The in-plane stress of GaBiO4 (P3_121) should come to 0.5 GPa (tolerance 0.1 GPa). The biaxial strain in the (0001) plane is varied, and each setting is calculated with PBE in VASP. The available settings are -3, -1.5, +1.5 and +3 %, and no others can be run.

Beginning with +3 %, the value comes out at 0.9 GPa.

Current value too high. As more stretching needs more tensile stress, +1.5 % is the setting to try now. It gives 0.5 GPa.

That is within the tolerance of the target, so the search stops here.